## Volume per atom of Ga3InCu4O8 (P-3m1) against biaxial strain in the (10-10) plane, aiming for a target value

For Ga3InCu4O8 (P-3m1), at which biaxial strain in the (10-10) plane does the volume per atom come to 11.728 Å³ within 0.020 Å³? This is settled by PBEsol calculations in VASP. The set-up allows -2, -1, 0, +1 and +2 % only, so any answer has to come from one of these.

At −1 % the calculation returns 11.484 Å³. Current result too low. Physically, stretching a crystal usually gives it more volume. That points towards +1 %, which returns 11.729 Å³. That is within the tolerance of the target, so the search stops here after two runs. For the record, interpolation gives about +0.99 % as the setting for exactly 11.728 Å³.